### Volume per atom of Li3Ag (Fm-3m) as a function of biaxial strain in the (001) plane

This experiment determines, with PBEsol in GPAW, the biaxial strain in the (001) plane at which Li3Ag (Fm-3m) has a volume per atom within 0.005 Å³ of 16.478 Å³. Calculations can be carried out at the following settings only: 0, +0.8, +1.6 and +2.4 %.

At +1.6 % the first result is 16.464 Å³.

The current result is too low. It is known that stretching a crystal usually gives it more volume, so the search moves to +2.4 %, where the value is 16.476 Å³.

The result agrees with the target of 16.478 Å³ to within the tolerance, so the search is complete after two runs.